For MgZnTe2 (P-4m2), the question was which biaxial strain in the (001) plane would bring the minimum direct gap to 2.692 eV, within 0.010 eV. Runs with mBJ in VASP were made to settle it. Before these calculations, the crystal structures had been relaxed with PBEsol. The available settings were 0, +1, +2 and +3 %, and no calculations were made between or beyond them.

A first run was made at +3 %. It gave 2.412 eV.

With the first run at the end of the available range and its result too low, every remaining candidate lay on one side. We took +1 % next and obtained 2.629 eV.

A straight line through the last two runs reached the target at about +0.4 %. The nearest available setting was 0 %, which gave 2.687 eV.

This fell within the tolerance, so the search was complete after three runs.

The following table summarises the runs in the order in which they were done.

```
strain (%),minimum direct gap (eV)
3,2.412
1,2.629
0,2.687
```